At what biaxial strain in the (001) plane does the density of Mn2CoNi (Pmmm) reach 9.012 g/cm³, to within 0.030 g/cm³? We answer this with PBEsol calculations in VASP. Calculations are available only at -2, -1, 0, +1 and +2 %, so the answer has to be one of these settings.

At 0 %, the starting point, the result is 8.935 g/cm³. -1 % is the next choice: the value is too low, and stretching a crystal usually lowers its density. It yields 9.062 g/cm³. Neither -1 % nor 0 % gives a result within the tolerance, although 9.012 g/cm³ lies between their results and the two are adjacent settings. The best we can report is -1 %, with 9.062 g/cm³. A linear estimate places the target near -0.6 %.